**Biaxial strain in the (11-20) plane required for a given minimum optical phonon frequency in Os (hcp)**

The aim is the biaxial strain in the (11-20) plane giving Os (hcp) a minimum optical phonon frequency of 146 cm⁻¹, within 1 cm⁻¹, found by PBEsol calculations in SIESTA 5.4.2. The computed data cover only the settings 0, +1, +2 and +3 %.

A first calculation at +2 % yields 156 cm⁻¹.
To learn which way lowers the value, which is too high, a second run at +3 % follows, with 146 cm⁻¹.
The target of 146 cm⁻¹ is thus met within the tolerance.